At which pressure does the density of TaSO (Cmmm) come to 8.399 g/cm³, within 0.020 g/cm³? Calculations with PBE, carried out in VASP, are used to answer this. A run may be performed at each of the settings 0, 2, 4, 6 and 8 GPa, but at no other setting.

Starting at 0 GPa, the calculation gives 8.121 g/cm³. With the value too low, the choice of the next setting follows from physics: pressure raises the density. The run at 2 GPa gives 8.214 g/cm³.

The straight line through the two most recent results meets the target at roughly 6.0 GPa. At 6 GPa, the nearest setting available, the result is 8.391 g/cm³. This is within the tolerance, and the search ends here.

For reference, all runs are collected in the following table in the sequence in which they were made.

```
pressure (GPa),density (g/cm³)
0,8.121
2,8.214
6,8.391
```